## Film height of HfTiTe2Se2 (single layer) as a function of biaxial strain in its plane

The target is a film height of 3.402 Å for HfTiTe2Se2 (single layer), within 0.007 Å. I varied the biaxial strain in its plane and calculated each setting with PBEsol in VASP. I can only run it at -2, -1, 0, +1 and +2 %.

The first run, at 0 %, gives 3.366 Å. This is too low. I needed a second point to see the direction. At +2 % I get 3.292 Å. A linear estimate through the last two runs points to about -1.0 %. -1 % is the nearest setting available, and it gives 3.401 Å. This one is within the tolerance. The search is finished.